## Search over pressure for a wanted minimum direct gap in InAlSb2 (P-4m2)

At which pressure does the minimum direct gap of InAlSb2 (P-4m2) reach 0.9 eV, within 0.1 eV? Answered by G0W0@LDA calculations in ABINIT 10.8.3. The input structures are r2SCAN relaxed structures. Runs are possible only at 0, 2, 4 and 8 GPa.

Run 1, at 4 GPa, gives 1.4 eV. The value is above target. One run does not show which way to go, so 8 GPa is tried next, giving 1.5 eV.

Wrong way. Going to the other side, at 0 GPa: 0.9 eV. Done: 0 GPa gives 0.9 eV, close enough to 0.9 eV, in three runs.